Finding the pressure at which Na4PNF2 (P3m1) reaches a target volume per atom

At which pressure the volume per atom of Na4PNF2 (P3m1) comes to 15.461 Å³, within 0.200 Å³, is settled here by calculations with PBE in VASP. Within this work, runs are possible at 0, 3, 6 and 9 GPa and at no other settings.

First, 0 GPa is tried, giving 16.963 Å³. It is known that pressure lowers the volume per atom. With the present value too high, the next run therefore uses 6 GPa, which yields 14.434 Å³. From a straight line through the last two points, about 3.6 GPa should reach the target. Running at the nearest setting, 3 GPa, gives 15.380 Å³. Here the tolerance is met, and the search stops after three runs in total.